This search covers 12 crystals of three elements. The target elastic constant C33 is 491 GPa, with a tolerance of 10 GPa. One candidate at a time is calculated with PET-OMat-S, using UPET 0.3.1.

The mean nearest-neighbour distance of every candidate is known from earlier calculations. It is shown below.

\begin{tabular}{lrr}
\hline
candidate & structure & mean nearest-neighbour distance (Å) \\
\hline
Ca4Bi2O & I4/mmm & 2.728 \\
Al4AsP3 & P3m1 & 2.399 \\
ScTaMn4 & P-6m2 & 2.525 \\
Al5NiRh4 & P4/m & 2.561 \\
TaNiGe & P6\_3mc & 2.488 \\
Co4PdPt & R-3m & 2.286 \\
Al6InN7 & R-3m & 2.066 \\
Al8Si5B & R-3m & 2.441 \\
Al3CuIr & P3m1 & 2.490 \\
Ge2TeS & P4/mmm & 2.882 \\
FeCoN2 & P-4m2 & 1.825 \\
MoSiN2 & P3m1 & 1.820 \\
\hline
\end{tabular}

For crystals of three elements, earlier results link mean nearest-neighbour distance and elastic constant C33. When the mean nearest-neighbour distance is larger, the elastic constant C33 is mostly lower. This guides the search. ScTaMn4 is the first candidate. It gives an elastic constant C33 of 237 GPa. The result is too low. The search moves to a smaller mean nearest-neighbour distance. The next candidate is Al6InN7, at 2.066 Å. It yields 547 GPa. The result is too high. The search moves to a larger mean nearest-neighbour distance. The next candidate is Co4PdPt, at 2.286 Å. It yields 256 GPa. The closest result of the search was 547 GPa, found for Al6InN7. By the guiding rule and the values obtained, the wanted mean nearest-neighbour distance lies between 2.066 Å and 2.286 Å. None of the untried candidates reaches that range. The search ends at this point.